At what number of layers does the electron affinity of WS2 (P6_3/mmc) reach 4.289 eV within 0.010 eV? Runs with rev-vdW-DF2 in VASP settle this. Calculations are available only at 1, 2, 3 and 5 layers, so the answer must be chosen from these settings.

A first calculation at 2 layers yields 4.136 eV. This is too low, and one run does not show which way to go, so a second run follows at 3 layers. It gives 4.220 eV. As the previous step helped but did not suffice, the setting is moved on to 5 layers. The result is 4.286 eV. With this result inside the tolerance, the search stops.